The thickness of a film with (110) faces at which CdSe (zinc blende) reaches a target minimum direct gap

At which thickness of a film with (110) faces does the minimum direct gap of CdSe (zinc blende) come to 1.216 eV, within 0.020 eV? We determine this with PBEsol in VASP 6.6.1. The available settings are 6.5, 8.6, 10.8 and 12.9 Å, and no others.

A first calculation at 12.9 Å gives 1.126 eV. A first result below the target at the outermost setting leaves only one direction open. The search therefore turns to 10.8 Å and finds 1.220 eV. With this value inside the tolerance, no further run is needed.